The aim here is to find, among 9 crystals of four elements, one with an elastic constant C12 of 51.21 GPa to within 3.00 GPa. Each candidate gets its own PBEsol calculation in Quantum ESPRESSO, one after the other. The table below collects the formation energy of each candidate, taken from earlier calculations.

| candidate | structure | formation energy (eV/atom) |
|---|---|---|
| Zn6Te3Se2S | P3m1 | -0.5023 |
| Ba2ZrSnO6 | P4/mmm | -2.8592 |
| Ga2InSbAs2 | I-4m2 | -0.1882 |
| MgZnHgTe3 | P3m1 | -0.4193 |
| Cs2LiAlH6 | Fm-3m | -0.2886 |
| YSc2InN4 | P4mm | -1.4324 |
| ScAl2InN4 | R-3m | -1.0788 |
| Zn3CdSeS3 | P3m1 | -0.7177 |
| AlHgSbSe | R3m | -0.2393 |

Among crystals of four elements, a higher formation energy has mostly gone with a lower elastic constant C12 in earlier results, so that is our guide here. We began with MgZnHgTe3, whose elastic constant C12 comes out at 30.84 GPa. The value is too low, so we went for ScAl2InN4, which has a lower formation energy of -1.0788 eV/atom. It gives 129.82 GPa. Drawing a straight line through the two latest results, the target should sit at a formation energy of roughly -0.5550 eV/atom. Among those left, Zn6Te3Se2S is nearest at -0.5023 eV/atom. Its result is 42.94 GPa. Going by a linear estimate from the last two results, the target lies at a formation energy of about -0.5572 eV/atom. The best match left is Zn3CdSeS3 at -0.7177 eV/atom, giving 52.59 GPa. This crystal meets the target of 51.21 GPa, which completes the search.